We want to find the biaxial strain in the (0001) plane at which the Poisson's ratio of SnS2 (CdI2 type) reaches 0.2419, within 0.0010. To answer this, we run PBE+D3(BJ) calculations in Quantum ESPRESSO 7.5. We are restricted here to a fixed set of settings, namely -3, -2, -1 and 0 %.

We begin at 0 %, which gives 0.2327. Since the first run sat at an extreme setting and gave too low a value, only one direction is left to search. The next run used −2 %. It gave 0.2521.

By a linear estimate through the last two runs, the target lies near −0.9 %. The run at −1 %, the nearest available setting, gives 0.2426. This is within the tolerance, so the search ends here.